This search looks for the biaxial strain in the (0001) plane that gives ZrSiC2 (P3m1) a density of 4.436 g/cm³ ± 0.010 g/cm³. The runs are made with PBEsol in the unnamed plane-wave code. Runs are possible only at -1.6, -0.8, 0, +0.8 and +1.6 %.

At 0 %, the first calculation gives 4.534 g/cm³. So far the value is too high. It is known that stretching a crystal usually lowers its density. This points to +0.8 % as the next setting. The result is 4.481 g/cm³. By a straight line through the last two results, the target lies at about +1.48 %. The nearest setting available is +1.6 %. There the result is 4.430 g/cm³. This matches the target of 4.436 g/cm³ within the tolerance. The search stops here.